## Which pressure brings InS (I4/mmm) to the target density?

Here we search for the pressure at which the density of InS (I4/mmm) equals 5.691 g/cm³ to within 0.006 g/cm³, using PBEsol in VASP. Calculations are only available at the following settings: 0, 0.5, 1 and 1.5 GPa.

The starting point is 0 GPa, with a result of 5.606 g/cm³. With the value too low at this point, the physics helps: pressure raises the density. Following that, the next setting is 0.5 GPa, which gave 5.647 g/cm³.

The linear estimate from the last two runs is about 1.04 GPa. The nearest setting we can use is 1 GPa, and it gives 5.688 g/cm³. That is within the tolerance, so the search stops here.

Here is a summary of all the runs above, listed in the order we ran them.

| pressure (GPa) | density (g/cm³) |
|---|---|
| 0 | 5.606 |
| 0.5 | 5.647 |
| 1 | 5.688 |